Which of 13 crystals that contain titanium has an elastic constant C33 of 477.72 GPa, within 10.00 GPa? Calculations with PBEsol in the unnamed code, one candidate at a time, can find out. As a starting point, here is the formation energy of each candidate from earlier calculations.

```
candidate	formation energy (eV/atom)
TiTaCN (P3m1)	-1.140
ScTi2N (P6_3/mmc)	-0.973
TiTaMo (I4mm)	-0.079
Ti3GaC2 (P6_3/mmc)	-0.896
ZrTi2NbN4 (R3m)	-1.715
SrZrTi2O6 (P4/mmm)	-2.881
TiTaRhRu (P4mm)	-0.552
TiTaAl5Mo (P4/mmm)	-0.256
TiNb3 (P4/mmm)	0.027
TiNb2C3 (P-3m1)	-0.751
ZrTiGe (I4/mmm)	-0.541
Ti2MoCN2 (I4mm)	-1.124
TiAlWC (P-6m2)	-0.500
```

Earlier results for crystals that contain titanium show that those with a higher formation energy mostly have a lower elastic constant C33, which helps guide the choice. Starting with TiTaAl5Mo, the calculation gives 201.73 GPa. To bring the value up, a crystal with a lower formation energy is chosen: ZrTi2NbN4, at −1.715 eV/atom. It gives 478.30 GPa. This crystal fits, and the search ends here.